### Locating a desired minimum direct gap among crystals that contain magnesium

The aim was to identify which of 13 crystals that contain magnesium had a minimum direct gap of 0.76 eV within 0.10 eV. Candidates were calculated one after the other with PBE in FLEUR. The crystal structures had been relaxed with PBEsol before these calculations.

The previously known mean atomic mass of the candidates is tabulated below.

| candidate | mean atomic mass (u) |
|---|---|
| Mg2HgTe2Se (I-4m2) | 97.2 |
| MgZn2S3 (P3m1) | 41.9 |
| BaMg2P2 (P-3m1) | 49.6 |
| MgF2 (Pa-3) | 20.8 |
| CaMg2BiP (P3m1) | 65.7 |
| RbMgHBr2 (Pmmm) | 54.1 |
| Mg2ZnO3 (P-3m1) | 27.0 |
| MgAl2S4 (spinel) | 29.5 |
| MgTe (wurtzite) | 76.0 |
| Mg5Zn2O7 (C2/m) | 26.0 |
| CaMg2As2 (P-3m1) | 47.7 |
| MgHgSe2 (P3m1) | 95.7 |
| Mg4TeSe3 (P-43m) | 57.7 |

Previous results on crystals that contain magnesium showed the mean atomic mass and the minimum direct gap mostly moving in opposite directions, those with a higher mean atomic mass having a smaller minimum direct gap. This guided the search. For Mg5Zn2O7, calculated first, the minimum direct gap came out as 3.45 eV. As the result was too high, CaMg2BiP followed, with a higher mean atomic mass of 65.7 u. It gave 0.67 eV. The search among crystals ended here, as this candidate matched the target within the tolerance.